# Searching crystals of space group Pm-3m that contain sulfur for a chosen transverse speed of sound

Which of 10 crystals of space group Pm-3m that contain sulfur had a transverse speed of sound of 2.548 km/s, within 0.050 km/s? The transverse speed of sound was calculated for one candidate at a time with MACE-MPA-0 in MACE. The table below shows the mean nearest-neighbour distance for every candidate, taken from earlier calculations.

```
candidate  mean nearest-neighbour distance (Å)
Pb4Te3S                                 3.2308
Pb4SeS3                                 3.0386
Li8Se3S                                 2.5544
MgPb3S4                                 2.9418
Ba4Se3S                                 3.3108
Pb4Se3S                                 3.0914
LaNd3S4                                 2.8928
Ge4TeS3                                 2.8047
Mg3PbS4                                 2.7437
Sn4Se3S                                 3.0036
```

Among crystals of space group Pm-3m that contain sulfur, a larger mean nearest-neighbour distance had mostly gone together with a lower transverse speed of sound in earlier results. The search made use of this.

The search began with Sn4Se3S, which gave 1.876 km/s. Too low, and the search moved to a smaller mean nearest-neighbour distance, choosing Mg3PbS4 (2.7437 Å), which gave 2.845 km/s. According to a linear estimate, the target corresponded to a mean nearest-neighbour distance of about 2.8234 Å. The best match left was Ge4TeS3, at 2.8047 Å, giving 2.662 km/s. Joining the last two results with a straight line suggested a mean nearest-neighbour distance near 2.8427 Å. LaNd3S4, at 2.8928 Å, was the nearest remaining choice and gave 2.546 km/s. The search stopped at LaNd3S4, whose value of 2.546 km/s met the target. It had taken four runs.